**A search by substitution energy among silicon-doped crystals**

Which of these 10 silicon-doped crystals has a substitution energy of 1.75 eV, within 0.06 eV? Each candidate is calculated in turn, with SevenNet-0+D3(BJ) in SevenNet 0.13.0. Each candidate has a known change in volume per atom from earlier work. The values are these:

| candidate | crystal structure | defect | change in volume (%) |
|---|---|---|---|
| Ga4As3P | R3m | Si-doped, −0.5% biaxial strain in the (0001) plane, cell of 32 atoms | −0.4 |
| Na7Al3O8 | P-1 | Si-doped, cell of 36 atoms | 0.2 |
| InBi3Se6 | Cm | Si-doped, cell of 30 atoms | −1.4 |
| Ga6AsP5 | R3 | Si-doped, cell of 24 atoms | −1.3 |
| AlIn2AsP2 | P3m1 | Si-doped, cell of 24 atoms | 0.0 |
| Sc2GaN3 | P-3m1 | Si-doped, cell of 24 atoms | −2.3 |
| Ga5InP6 | Pmm2 | Si-doped, cell of 24 atoms | −1.1 |
| Al4GaP5 | R3m | Si-doped, cell of 30 atoms | 0.8 |
| Ga2SbAs | P3m1 | Si-doped, cell of 36 atoms | −1.5 |
| Sc4AlN5 | R-3m | Si-doped, cell of 40 atoms | 3.8 |

Among silicon-doped crystals, earlier results link the two properties. When the change in volume per atom is larger, the substitution energy is mostly higher. The choice follows this.

1. Start with Si-doped Na7Al3O8. Result: 0.21 eV.
2. Since the result is too low, the next candidate has a larger change in volume per atom. This is Si-doped Al4GaP5, with 0.8 %. Its result: 1.72 eV.

The result is within the tolerance. The search ends with this crystal.